Target density of states near the Fermi level in crystals that contain niobium

We calculate the density of states near the Fermi level of 14 crystals that contain niobium one after the other with LDA in FLEUR MaX-R8.1, until a value lies within 0.050 states/eV per atom of 1.480 states/eV per atom. The structures had been relaxed with r2SCAN before these calculations. The mean atomic mass of each candidate, known beforehand, is listed here.

```
candidate    structure  mean atomic mass (u)
NbVC2             R-3m                  42.0
NbN                 Cm                  53.5
Nb2C         CdI2 type                  65.9
NbVC            P4/nmm                  52.0
Nb6GaPb           Pm-3                 104.3
NbVC2            P-6m2                  42.0
Nb3Sn       Cu3Au type                  99.4
TiNbAlC          P-3m1                  44.9
HfTaNbN3          P3m1                  82.4
NbCo2Pt        Heusler                 101.5
TiNb2N3          P-3m1                  45.9
NbMo              R-3m                  94.4
TiNb2CoCu6        P4mm                  67.4
NbMo3C2N2         P3m1                  54.1
```

Within crystals that contain niobium, earlier results link a higher mean atomic mass to a higher density of states near the Fermi level in most cases. Candidates are chosen with this in mind.

For NbVC, the first candidate, the density of states near the Fermi level comes out at 0.454 states/eV per atom. That is too low, so a crystal with a higher mean atomic mass comes next: Nb6GaPb, with a mean atomic mass of 104.3 u. It gives 1.505 states/eV per atom. This crystal fits the requirement within the tolerance, which completes the search after two runs.